We want to find, among 11 crystals that contain antimony, one whose minimum direct gap is 2.255 eV to within 0.090 eV. Each candidate is calculated in turn with TPSS in VASP. The geometries were taken from an earlier relaxation with PBE.

The mean atomic mass is already known for every candidate and is listed below.

\begin{tabular}{lrr}
\hline
candidate & structure & mean atomic mass (u) \\
\hline
B5Sb3As2 & R3m & 56.92 \\
Al2In2SbAs2P & Pmm2 & 73.27 \\
GeSnSb4Se8 & Cm & 93.58 \\
BiSbO4 & Cmmm & 65.79 \\
LiSbO2 & Pmma & 40.17 \\
AlIn4SbP4 & Cm & 73.19 \\
Ta3SbO10 & Pm & 58.90 \\
Al2GaSb3 & Imm2 & 81.49 \\
Al2GaIn2Sb5 & Imm2 & 96.21 \\
NbSbO5 & Cc & 42.09 \\
Li16Sb2N8O & R-3 & 17.87 \\
\hline
\end{tabular}

To pick candidates, we rely on what earlier results for crystals that contain antimony show: those with a higher mean atomic mass mostly have a smaller minimum direct gap.

1. The search begins with GeSnSb4Se8, at 0.318 eV.
2. Below target. The next choice is NbSbO5, with a lower mean atomic mass of 42.09 u. Its result is 2.254 eV.

This crystal meets the tolerance, and the search closes after two runs.